The target is a density of states near the Fermi level of 1.131 states/eV per atom, within 0.030 states/eV per atom, among 13 crystals of space group I422. Each candidate is calculated in turn with PBEsol, using SIESTA. Known values of the mean nearest-neighbour distance from earlier calculations are collected for all candidates here.

```
candidate	mean nearest-neighbour distance (Å)
MnFeSn4	2.74
Zr4CoAg	2.75
HgRhPb4	3.00
Zr4CoCu	2.68
AuRhPb4	2.96
AgAuPb4	3.02
Zr4CoAu	2.75
HgPtPb4	3.02
Zr4CoHg	2.77
NiAuPb4	2.93
MnRuSn4	2.78
MnCoSn4	2.73
CoAuPb4	2.94
```

Earlier results for crystals of space group I422 show that those with a larger mean nearest-neighbour distance mostly have a lower density of states near the Fermi level. This guides the choice among the candidates.

The search opens with AuRhPb4, whose density of states near the Fermi level comes out as 0.503 states/eV per atom. Since the result falls short of the target, MnCoSn4 follows, its mean nearest-neighbour distance being smaller at 2.73 Å. The result is 0.726 states/eV per atom. With the result too low, Zr4CoCu is chosen for its smaller mean nearest-neighbour distance of 2.68 Å. It returns 1.120 states/eV per atom. With this result, the crystal sought has been found, and the search stops after three runs.